The goal is the thickness of a film with (001) faces at which NaF (rock salt) has an electron affinity of 1.241 eV, to within 0.007 eV. Each run uses LDA in GPAW. The choice of setting is limited to 4.5, 6.8, 9 and 11.3 Å.

A first calculation at 6.8 Å gives 1.281 eV. The result lies above the target. Which way to move is not yet clear, so a second run follows at 4.5 Å. It gives 1.362 eV. The last step went the wrong way. So we try 9 Å, on the other side, and get 1.239 eV. This meets the target, 1.241 eV, within the tolerance. The search took three runs.